The question for NbW3SeS7 (Pm) is which strain along [100] under uniaxial stress gives a density of 7.43 g/cm³ within 0.01 g/cm³. Runs with PBE+D3(BJ) in GPAW 26.7.0 settle it. The available runs cover -2, -1, 0, +1 and +2 % and no other settings.

The search begins at 0 %, which gives 7.33 g/cm³.

So far the result is too low. It is known that stretching a crystal usually lowers its density. This points to -2 % as the next setting, which yields 7.43 g/cm³.

With this, the target is met and the search is complete.